Among 14 crystals of space group I4/mmm, which one has an electron mean free path at 300 K of 33.2 nm? The tolerance is 0.6 nm. Candidates are calculated one after another with PBEsol in the unnamed code.

The Fermi velocity of each candidate is known from earlier calculations. The values are listed below.

```
candidate  mean Fermi velocity (×10⁵ m/s)
Ni2Si                               6.417
ScAg2                               5.204
V2Ga                                2.679
MgPd3                               2.816
CuPd2                               3.109
VMo2                                6.936
Cu2Ir                               3.774
V2W                                 4.313
AgPt3                               2.850
ScCu2                               5.037
ScAu2                               5.745
Ta2AgRu                             4.971
Cu3Au                              10.226
NbSi2                               6.793
```

For crystals of space group I4/mmm, earlier results link the Fermi velocity and the electron mean free path at 300 K. Where the Fermi velocity is higher, the electron mean free path at 300 K is mostly longer. This guides the selection.

First, NbSi2 is calculated. The result is 11.6 nm. The target is higher than this result. A candidate with a higher Fermi velocity is therefore chosen. Cu3Au, at 10.226 ×10⁵ m/s, gives 33.0 nm. This is the crystal that was looked for. No further candidates need to be checked.